Using GFN1-xTB in tblite 0.8.0, we search for the strain along [0001] under uniaxial stress at which the transverse strain of Si2GeN4 (R3m) equals 0.45 % to within 0.06 %. The calculations, however, can be carried out only at -3, -1.5, +1.5 and +3 %, so any answer has to come from among these settings.

Our first run is made at +1.5 % and returns −0.25 %. We know that a crystal that is stretched in one direction usually shrinks across it. With the current value too low, this points us toward −3 %, and the run there gives 0.59 %. We know now that the target lies between the values at −3 % and +1.5 %. A run at −1.5 %, in between, gives 0.28 %. The target of 0.45 % falls between the results for −3 % and −1.5 %, two adjacent settings, and neither is close enough to count. We therefore report the closer one, −3 %, with 0.59 %, and note that a linear estimate puts the target at about −2.3 %.